Among 15 crystals of four elements, we search for one with an effective electron mass of 0.467 mₑ within 0.080 mₑ, calculating each candidate separately with PBE in Quantum ESPRESSO 7.5. Before these calculations, the structures were relaxed with a different method, PBEsol.

For each candidate, the band gap was already available from earlier calculations:

| candidate | band gap (eV) |
|---|---|
| ZnCdHgS3 (P3m1) | 0.6 |
| BaSrPb2O6 (Imm2) | 0.4 |
| YScP2O8 (I-4m2) | 4.4 |
| KHf2BiO6 (P4/mmm) | 2.2 |
| MgZn2CdO4 (Amm2) | 0.8 |
| Na3LiNb4O12 (R3) | 3.0 |
| NaLiAl2S4 (C222_1) | 3.5 |
| LaMg2Te3F (P-6m2) | 1.5 |
| HfSiGe2O8 (Cmmm) | 2.4 |
| LaVN2F2 (Imma) | 1.4 |
| Li2TiSiO5 (P4/nmm) | 3.4 |
| TiRuBi2O6 (R-3) | 0.3 |
| ScGa2InO6 (P-3m1) | 2.2 |
| Si2GeSnO8 (Immm) | 2.5 |
| MgZnCd2Te4 (I-4) | 1.3 |

Earlier results for crystals of four elements show that those with a larger band gap mostly have a larger effective electron mass. This was used to guide the choice of the next candidate. We start with LaMg2Te3F, which gives an effective electron mass of 0.359 mₑ. The result is below the target, so we choose a crystal with a larger band gap, namely KHf2BiO6 (2.2 eV). It gives 0.450 mₑ. This is within the tolerance, and the search ended after two runs with this crystal.